## A target formation energy among crystals that contain cadmium

Among 12 crystals that contain cadmium, I looked for one with a formation energy of -0.402 eV/atom, within 0.040 eV/atom. I calculated the formation energy with MACE-MPA-0 in MACE, one candidate at a time. For reference, this table shows the mean nearest-neighbour distance of each candidate from earlier calculations.

| candidate | structure | mean nearest-neighbour distance (Å) |
|---|---|---|
| Zn2Cd2HgTe5 | Cm | 2.76 |
| Zn4Cd2Te3S3 | Cm | 2.49 |
| BeCdSnPbAs4 | I-4 | 2.44 |
| MnCd5Te4Se2 | Cm | 2.71 |
| ZnCd4Te5 | Imm2 | 2.80 |
| Mg2CdP2 | P-4m2 | 2.63 |
| CdHg3Te2SeS | Cm | 2.70 |
| CdZnS2 | R3m | 2.41 |
| CdPbO3 | R-3c | 2.13 |
| ZnCd3O4 | Pmmm | 2.28 |
| ZrCdSeO2 | P4/mmm | 2.38 |
| MgCd4Te5 | Imm2 | 2.86 |

Earlier results show that, among crystals that contain cadmium, a larger mean nearest-neighbour distance mostly goes with a higher formation energy. This guided which candidate I tried next.

I calculated ZnCd3O4 first. The result was -1.185 eV/atom. That is too low, so I moved to a crystal with a larger mean nearest-neighbour distance: Mg2CdP2, at 2.63 Å. It gave -0.363 eV/atom. Since this result is within the tolerance, I stopped here. This is the crystal the search was for.